Out of 10 crystals that contain gallium, which one comes to a bulk modulus of 68.51 GPa, within 6.00 GPa? We check the candidates one after another with PET-OMat-S+D3(BJ) in UPET.

Previous calculations provide a starting point: the volume per atom of each candidate, shown here.

```
candidate,volume per atom (Å³)
Ga8TeSe7 (P3m1),25.2
Ga4In2Sb3As3 (P3m1),27.7
GaAs (Pa-3),21.0
Sc2GaIn2N5 (Cm),11.5
AlGaIn4Se3S3 (Cm),23.9
LaSc5GaN7 (Cm),12.1
AlGa5As2P4 (Cm),21.0
Ga5Sb4As (I-4),27.5
Sc5GaN6 (P-6m2),13.0
Ga3In3SbP5 (P31m),24.1
```

For crystals that contain gallium, earlier results show that volume per atom and bulk modulus tend to move in opposite directions: a larger volume per atom mostly means a lower bulk modulus. We use this to pick the next candidate.

We start with Sc5GaN6, which comes out at 165.00 GPa. The value lies above the target. A crystal with a larger volume per atom should help, so AlGaIn4Se3S3 (23.9 Å³) is next, giving 28.16 GPa. That is too low, so the next pick has a smaller volume per atom: GaAs, at 21.0 Å³. It gives 64.01 GPa. With this result, the search is over: this is the crystal we wanted, found after three runs.